**Setting the pressure for a target band gap in CsKMgSe2 (P-4m2)**

We look for the pressure that gives CsKMgSe2 (P-4m2) a band gap of 1.35 eV, within 0.02 eV, using LDA+SOC calculations in VASP 6.6.1. Before these calculations, the crystal structures were relaxed with r2SCAN. The available runs cover 0, 1.5, 3 and 4.5 GPa and nothing in between.

Starting from 0 GPa, the calculation gives 1.20 eV. With the first run at an extreme setting already falling short, the search can move in one direction only. It continues with 3 GPa and obtains 1.51 eV. The last two results, joined by a straight line, suggest about 1.5 GPa. At 1.5 GPa, the nearest setting on offer, the value is 1.36 eV. This result falls inside the tolerance, and the search stops here.